### Search over biaxial strain in the (111) plane for a specified volume per atom of Mg3NF3 (Pm-3m)

The question is at which biaxial strain in the (111) plane the volume per atom of Mg3NF3 (Pm-3m) reaches 10.07 Å³, within 0.03 Å³. Calculations with LDA in Quantum ESPRESSO are used to answer it. Calculations could be carried out only at the following settings: -1.2, 0, +1.2 and +2.4 %.

A first calculation was made at 0 %. It gave 10.26 Å³. Given that stretching a crystal usually gives it more volume, a value that is too high indicates on which side the next setting should lie. Accordingly, −1.2 % was chosen and gave 10.08 Å³. The target is thus met within the tolerance, and the search concludes.